Calculations with PET-OMAD-S in UPET were used to find the biaxial strain in the (100) plane giving SiGe (Imm2) a maximum zone-centre phonon frequency without LO shift of 483.54 cm⁻¹, within 1.00 cm⁻¹. The set of settings was fixed in advance at -2.25, -1.5, -0.75 and 0 %, so runs could be made at these values only.

A first run at 0 % gave 474.08 cm⁻¹. After the first run at an extreme setting gave a value that was too low, the search was limited to settings on one side. The result for -1.5 % was 491.11 cm⁻¹. The last two runs, joined by a straight line, met the target near -0.83 %. The next run used -0.75 %, as near as was available, and gave 483.07 cm⁻¹. This was close enough to 483.54 cm⁻¹, and the search was closed after three runs.